**Finding the biaxial strain in the (001) plane that gives TiSiO4 (F-43m) the wanted volume per atom**

The goal is a volume per atom of 21.015 Å³ for TiSiO4 (F-43m), with a tolerance of 0.020 Å³, and the setting we vary is the biaxial strain in the (001) plane. Each run is a MACE-MPA-0 calculation in MACE 0.3.16. The set of possible runs is limited to -1.5, 0, +1.5 and +3 %.

At +3 %, the first calculation comes out at 21.148 Å³. The current value is too high. It is known that stretching a crystal usually gives it more volume. Following that, the next setting is 0 %, with a result of 20.874 Å³. Using a straight line through the two latest runs, we'd expect the target at about +1.5 %. We run the nearest setting, +1.5 %, and get 21.026 Å³. That is within the tolerance, so the search ends here, after three runs.